Our goal is to find, among 11 sheets that contain zirconium, a crystal with a work function of 4.84 eV, to within 0.05 eV. The work function is calculated with PBE+D3(BJ) in GPAW 26.7.0, one candidate at a time. Earlier calculations give us the mean nearest-neighbour distance of every candidate, as listed here:

| candidate | form | mean nearest-neighbour distance (Å) |
|---|---|---|
| ZrMoTe2Se2 | single layer | 2.657 |
| ZrHfNbS6 | single layer | 2.506 |
| ZrTaS4 | single layer | 2.488 |
| ZrMo2S6 | 2 layers | 2.423 |
| ZrHfAs2Br2 | single layer | 2.678 |
| ZrMoS4 | single layer | 2.450 |
| ZrHfTaSe6 | single layer | 2.634 |
| ZrPbPBr | single layer | 2.660 |
| ZrHfTe2Se2 | 2 layers | 2.739 |
| ZrTiTe4 | single layer | 2.799 |
| ZrSe3 | 2 layers | 2.566 |

Earlier results give a useful rule for sheets that contain zirconium: where the mean nearest-neighbour distance is larger, the work function is mostly smaller. We let this guide the choice. We begin with ZrMo2S6. The calculation gives 6.02 eV. Too high. ZrHfAs2Br2, whose mean nearest-neighbour distance is 2.678 Å, is larger in mean nearest-neighbour distance and gives 4.86 eV. This result is close enough to 4.84 eV, which makes it the crystal we were after.